Target: Debye temperature = 295.9 K ± 6.0 K. Candidates: 12 crystals of space group Pm-3m that contain chlorine. Method: PBEsol in Quantum ESPRESSO, one candidate per run. The following table gives the known mean atomic mass of all candidates.

```
candidate  mean atomic mass (u)
KAg3Cl4                   63.06
Sr3SbCl3                  70.14
Rb4Br3Cl                  77.13
K4Cl3F                    35.22
Rb4BrCl3                  66.02
Li4ICl3                   32.63
Li4H3Cl                    8.28
Na4I3Cl                   63.51
K3NaCl4                   35.26
Rb4Cl3F                   58.40
Li4I3Cl                   55.49
K4ICl3                    48.71
```

For crystals of space group Pm-3m that contain chlorine, earlier results indicate that the Debye temperature is mostly lower where the mean atomic mass is higher. The search uses this as a guide. Na4I3Cl is calculated first. Its Debye temperature is 178.8 K. Since the value lies below the target, K4ICl3 is chosen for its lower mean atomic mass of 48.71 u. It yields 194.2 K. Too low. Next: K4Cl3F, with a lower mean atomic mass (35.22 u). Result: 251.9 K. From a straight line through the two latest results, the mean atomic mass sought is about 24.93 u, so Li4ICl3, whose mean atomic mass of 32.63 u is nearest among those remaining, is calculated next. It gives 320.9 K. No untried candidate has a mean atomic mass in the interval from 32.63 u to 35.22 u, which is where the results and the search rule put the wanted crystal. The search therefore stops here, after four runs. Of the crystals computed, Li4ICl3 came closest, with 320.9 K.